Matching a wanted longitudinal speed of sound within crystals that contain cadmium

Among 10 crystals that contain cadmium, one with a longitudinal speed of sound of 5.3 km/s, within 0.1 km/s, is sought. Candidates are calculated one at a time with PET-OMat-S in UPET 0.3.1. The mean atomic mass of each candidate is already known:

| candidate | mean atomic mass (u) |
|---|---|
| Mg3ZnCdTe5 (Pm) | 89 |
| CdCu3O4 (Cm) | 46 |
| ZnCdCo2O4 (Cm) | 45 |
| Cd5Te4Se (R3m) | 115 |
| Mg2Zn2CdTe5 (Pm) | 93 |
| Cd5SeS4 (Cm) | 77 |
| Mg2Zn5CdSe8 (R3m) | 70 |
| Cd6Mo (Fm-3m) | 110 |
| MgCdHgTe3 (P3m1) | 120 |
| Cd2Hg3Te4Se (Cm) | 142 |

Among crystals that contain cadmium, those with a higher mean atomic mass have mostly had a lower longitudinal speed of sound in earlier results, and the choice of candidates follows this.

1. Mg2Zn5CdSe8 comes first and gives 4.2 km/s.
2. To bring the value up, ZnCdCo2O4 with a lower mean atomic mass (45 u) is calculated next: 5.3 km/s.

With the result inside the tolerance of the target, this crystal is the one sought. The search took two runs.